Calculations with r2SCAN in VASP are used to find the pressure at which SrAl2Si2 (P-3m1) has a density of 2.90 g/cm³, to within 0.01 g/cm³. At settings other than 0, 1.5, 3 and 6 GPa, no runs could be done.

At 6 GPa, the first calculation gives 3.15 g/cm³. Up to this point the value was too high. It is known that pressure raises the density, so the search moved to 3 GPa and obtained 3.03 g/cm³. A linear estimate based on the last two runs points to about -0.2 GPa. We therefore run at 0 GPa, the closest available setting, and obtain 2.90 g/cm³. The result lies close enough to 2.90 g/cm³ to count as a match, and the search stopped here.